Calculations with PET-OMat-S in UPET 0.3.1 were performed for one candidate at a time, to identify which of 12 crystals of space group P-3m1 has a density of 9.0 g/cm³ within 0.3 g/cm³.

Each candidate is listed below with its mean atomic mass, which was available before the search.

```
candidate     mean atomic mass (u)
Na3TaNb2O9                    38.6
BaMg2As2                      67.2
Fe3Co4Ni2Sn3                  73.1
Ti3TaN4                       47.6
CaCd2Sb2                     101.7
Co3Ni2                        58.8
Ta5VC6                        85.6
NbCrSi4N6                     28.4
Nb2Te                        104.5
YAl2Ge2                       57.6
RuRe                         143.6
Mg2CdO3                       34.8
```

The choice of candidates relied on earlier results for crystals of space group P-3m1, in which the density is mostly higher where the mean atomic mass is higher.

Starting with Ta5VC6, the density comes out as 13.1 g/cm³. To lower the result, a candidate with a lower mean atomic mass was selected: Ti3TaN4, with 47.6 u. It gives 7.7 g/cm³. A straight line through the last two results puts the target at a mean atomic mass of about 56.7 u. Of the remaining candidates, YAl2Ge2 (57.6 u) comes nearest and gives 4.5 g/cm³. YAl2Ge2 moved the result away from the target. The mean atomic mass thus does not fully govern the outcome, and the search was continued. To raise the result, a candidate with a higher mean atomic mass was selected: Fe3Co4Ni2Sn3, with 73.1 u. It gives 9.0 g/cm³. With this result within the tolerance, the search is complete. It required four runs.